I tried to identify which of 17 films that contain arsenic has an ionisation energy matching 5.87 eV within 0.04 eV. For this I ran HSE06@PBE calculations in GPAW 26.7.0, one candidate at a time. The crystal structures used here had already been relaxed with PBE.

For each candidate, the band gap is known from earlier calculations, as shown in the following table.

```
candidate,crystal structure,film,band gap (eV)
Al3As2N(100),I-4m2,9.4 Å,1.18
Ga2AsP(11-20),R3m,6.0 Å,1.01
AlGa4As5(010),Cm,6.1 Å,0.92
GaAlAs2(11-20),R3m,8.1 Å,1.74
AlInAs2(11-20),R3m,6.3 Å,1.02
Si15As2N18(0001),–,"7 Å, As at the surface",1.90
AlAs(110),zinc blende,4.1 Å,2.66
GaAs(11-20),wurtzite,10.1 Å,1.69
Na3AsS4(001),P-42_1c,10.8 Å,2.92
AlGa2SbAs2(010),Imm2,18.8 Å,1.11
Al4GaAsP4(010),Cm,7.9 Å,2.09
Al2AsP(11-20),P3m1,9.9 Å,2.35
Al3GaAs3P(010),Cm,6.0 Å,1.00
AlGa3As2P2(010),Cm,8.0 Å,1.86
Al6As5P(010),Cm,6.0 Å,1.03
B3AsP2(110),–,"10 Å, As at the surface",1.29
Al3As2P(010),Imm2,6.0 Å,1.15
```

Among films that contain arsenic, a larger band gap mostly goes with a higher ionisation energy, according to earlier results. This helped me decide which candidate to try.

1. The first candidate I calculated was AlInAs2(11-20), and its ionisation energy came out as 5.50 eV.
2. This was too low, so I chose a crystal with a larger band gap next: GaAs(11-20), whose band gap is 1.69 eV. It gave 5.46 eV.
3. The result for GaAs(11-20) moved away from the target, against the rule of thumb, so the band gap is clearly not all that matters. I continued the search anyway. Since the result was below the target, I moved to a larger band gap and tried Al2AsP(11-20) (2.35 eV), which gave 5.97 eV.
4. The straight line through the two most recent results meets the target at a band gap of about 2.22 eV. The nearest candidate still left was Al4GaAsP4(010) (2.09 eV), which gave 6.06 eV.
5. Against my expectation, Al4GaAsP4(010) moved the result away from the target. So other things besides the band gap must play a role, and I carried on. To bring the result down, I went to GaAlAs2(11-20), which has a smaller band gap (1.74 eV). Its result was 5.52 eV.
6. From a linear estimate based on the last two results, the target should lie near a band gap of 1.97 eV. The closest remaining candidate was Si15As2N18(0001), at 1.90 eV, which gave 5.86 eV.

This crystal matches the target of 5.87 eV within the tolerance, which ended my search.